Which of 13 films with (010) faces has a surface energy of 1.2 J/m², within 0.1 J/m²? The surface energy is calculated with PET-OMAD-S in UPET, one candidate at a time.

The table lists the mean nearest-neighbour distance of each candidate from earlier calculations.

| candidate | crystal structure | film | mean nearest-neighbour distance (Å) |
|---|---|---|---|
| Ag2Pd3Sn(010) | C2/m | 6.2 Å | 2.7085 |
| Pb4Te2SeS(010) | C2/m | 6.6 Å | 2.9255 |
| W4Mo(010) | Fmmm | 6.7 Å | 2.6735 |
| PbCl2(010) | Pnma | 9.0 Å | 2.7692 |
| Ge3Sn2Te4Se(010) | Cm | 8.5 Å | 2.7590 |
| HfTiGe2(010) | P2_1/m | 7.6 Å | 2.5809 |
| ZrTiNbN3(010) | Imm2 | 4.4 Å | 2.1267 |
| Nb3V2N5(010) | Amm2 | 21.4 Å | 2.1050 |
| CaZnCd(010) | Ima2 | 16.0 Å | 2.7944 |
| Ga2AsP(010) | Cm | 5.9 Å | 2.3551 |
| AlGa3AsP3(010) | Cm | 9.8 Å | 2.3503 |
| TiVSi4(010) | Amm2 | 6.9 Å | 2.4456 |
| PdPtSi2(010) | Pmc2_1 | 6.0 Å | 2.3645 |

Earlier data on films with (010) faces show that the surface energy is mostly lower where the mean nearest-neighbour distance is larger. This holds for films with (010) faces and directs the search. For Pb4Te2SeS(010), the first candidate, the surface energy comes out as 0.6 J/m². Since the value is below the target, PbCl2(010) is chosen for its smaller mean nearest-neighbour distance of 2.7692 Å. Its result is 0.1 J/m². With PbCl2(010), the result moves the wrong way despite the rule of thumb, so the mean nearest-neighbour distance does not explain everything. The search proceeds. Since the value is below the target, HfTiGe2(010) is chosen for its smaller mean nearest-neighbour distance of 2.5809 Å. Its result is 1.7 J/m². By a straight line through the two latest results, the target lies near a mean nearest-neighbour distance of 2.6397 Å. The nearest remaining candidate is W4Mo(010), with 2.6735 Å, which gives 3.4 J/m². Contrary to the rule, W4Mo(010) leads away from the target. The mean nearest-neighbour distance alone does not decide the outcome, and the search continues. Since the value is above the target, Ge3Sn2Te4Se(010) is chosen for its larger mean nearest-neighbour distance of 2.7590 Å. Its result is 0.3 J/m². A straight line through the last two points suggests a mean nearest-neighbour distance of about 2.7342 Å, so Ag2Pd3Sn(010), with 2.7085 Å, is next. It gives 1.3 J/m². This is the crystal sought. The search took six runs.